Determination of the pressure at which TaP (I4_1md) attains a target maximum zone-centre phonon frequency without LO shift

The aim is to find the pressure at which the maximum zone-centre phonon frequency without LO shift of TaP (I4_1md) equals 418.09 cm⁻¹ to within 0.80 cm⁻¹. Calculations were performed with PBEsol in VASP 6.6.1. Within this data set, the setting takes the values 0, 2, 4 and 8 GPa only.

The first run, at 0 GPa, gives 409.35 cm⁻¹. An end setting was used first and its value is too low. Only one side is left to search, and 2 GPa comes next, with 413.70 cm⁻¹.

A linear estimate based on the last two runs gives about 4.0 GPa. Of the available settings, 4 GPa is closest. It yields 417.88 cm⁻¹. With this result inside the tolerance, the search is complete. It required three runs.

The runs are collected below in the order in which they were made.

```
pressure (GPa),"max. phonon at Γ, no LO shift (cm⁻¹)"
0,409.35
2,413.70
4,417.88
```